I look among 16 crystals that contain indium for one with a band gap of 1.475 eV, within 0.060 eV. Each candidate is calculated separately with r2SCAN in the unnamed plane-wave code. From earlier calculations I already know the formation energy of every candidate:

| candidate | structure | formation energy (eV/atom) |
|---|---|---|
| In3Bi2P | P3m1 | -0.10 |
| CaIn2 | P6_3/mmc | -0.59 |
| AlGaIn2Sb4 | P-4m2 | -0.23 |
| Al5Ga6InSb9As3 | Cm | -0.30 |
| Sc3In2N5 | R-3m | -1.26 |
| InAgSe2 | I-42d | -0.54 |
| Al5In2Sb3AsP3 | Cm | -0.41 |
| InAg2Ge | P4/mmm | 0.16 |
| In7As6P | R3 | -0.39 |
| In2Ru | P4/mmm | -0.17 |
| K2GaInS4 | I-4 | -1.18 |
| In6Ni | P4/mmm | -0.02 |
| Y2Sc2Ga2InN7 | Imm2 | -1.14 |
| GaInAsN | P3m1 | 0.13 |
| Ga3In2As2N3 | C2 | -0.26 |
| Sr2NbInO6 | P4/mmm | -2.80 |

Among crystals that contain indium, earlier results show that a higher formation energy mostly comes with a smaller band gap. So I use the formation energy to decide which candidate to try.

The first candidate is InAgSe2, and its band gap comes out as 0.394 eV.

I need a higher value, so I go to a crystal with a lower formation energy. For Sc3In2N5, with -1.26 eV/atom, I get 1.567 eV.

From a linear estimate through the last two results, I expect the target near a formation energy of -1.20 eV/atom. The closest remaining candidate is K2GaInS4, at -1.18 eV/atom. It yields 2.736 eV.

The rule of thumb fails for K2GaInS4, whose result moved away from the target. Clearly formation energy does not decide everything. I continue. I need a lower value, so I go to a crystal with a higher formation energy. For CaIn2, with -0.59 eV/atom, I get 0.000 eV.

The last two results, joined by a straight line, point to a formation energy of about -0.91 eV/atom. I pick Y2Sc2Ga2InN7, the nearest remaining candidate with -1.14 eV/atom, which gives 1.502 eV.

This is the crystal I was looking for, so the search ends after five runs.